Using revTPSS in VASP 6.6.1, we calculate the band gap of 9 crystals that contain antimony one at a time until one lies within 0.040 eV of 0.288 eV. The crystal structures were relaxed with PBEsol before these calculations.

The mean atomic mass of every candidate is already known and is listed below.

| candidate | mean atomic mass (u) |
|---|---|
| La2ZnNiSb4 (P-4m2) | 111.1 |
| Ag3Sb (Cu3Au type) | 111.3 |
| In5SbAs4 (Cm) | 99.6 |
| TaSbO5 (Pmmm) | 54.7 |
| Li2BiSbO6 (R3) | 44.1 |
| Al5SbAs4 (Cm) | 55.6 |
| LiSbS2 (Pmmm) | 48.2 |
| Al3SbAsP (P3m1) | 51.4 |
| Ga5SbAs4 (Cm) | 77.0 |

The search is guided by earlier results for crystals that contain antimony: where the mean atomic mass is higher, the band gap is mostly smaller.

1. Starting with In5SbAs4, we get 0.000 eV.
2. The value is too low. Ga5SbAs4, with a lower mean atomic mass of 77.0 u, comes next and gives 0.287 eV.

This is the crystal the search was looking for.